The task is to find the biaxial strain in the (001) plane at which Ti2ZnPd (P4/mmm) has a density of 7.321 g/cm³, within 0.004 g/cm³. I use PBEsol calculations in VASP for it. Keep in mind that the setup allows -1, 0, +1 and +2 % and nothing else.

The first run, at 0 %, gives 7.349 g/cm³.

So far the value comes out too high. I choose +1 % next because stretching a crystal usually lowers its density, and it gives 7.322 g/cm³. This meets the target 7.321 g/cm³ within the tolerance, so no further runs are needed.